Finding the biaxial strain in the (0001) plane that gives In2AsP (P3m1) a chosen density

We want the density of In2AsP (P3m1) at 5.222 g/cm³, within 0.010 g/cm³. Calculations with r2SCAN in VASP tell us which biaxial strain in the (0001) plane achieves this. We restrict the search to -1, 0, +1 and +2 %, since these are the only settings at which a run is possible.

Our first setting is 0 %. It gives 5.143 g/cm³.

So far the result is too low. We know that stretching a crystal usually lowers its density. This points us to -1 %, and the run there gives 5.220 g/cm³. This is within the tolerance, so the search stops here.